Calculations with PBE+D3(BJ) in VASP are used to find which of 10 sheets that contain sulfur has an effective hole mass of 3.9 mₑ, within 0.1 mₑ. They are made for one candidate at a time. The table below lists the band gap of each candidate, as known from earlier calculations.

| candidate | form | band gap (eV) |
|---|---|---|
| ZnGa2S4 | single layer | 1.259 |
| GeS2 | single layer | 1.462 |
| Hf4Se5S3 | 2 layers | 0.542 |
| ZrHfS4 | 2 layers | 1.032 |
| Zr2Hf2Se3S5 | single layer | 0.618 |
| ZrHf2TiS8 | 2 layers | 0.566 |
| SiPbCS | single layer | 0.544 |
| TiPt2Se4S2 | single layer | 0.546 |
| Ga5InSe4S2 | 2 layers | 1.517 |
| InS | 5 layers | 1.339 |

Among sheets that contain sulfur, a larger band gap has mostly gone together with a larger effective hole mass in earlier results, and the search makes use of this. Starting with SiPbCS, we find an effective hole mass of 0.5 mₑ. The result lies below the target. We therefore turn to a crystal with a larger band gap, namely Ga5InSe4S2 (1.517 eV), and obtain 3.9 mₑ. Since the result is within the tolerance, the search has found its crystal.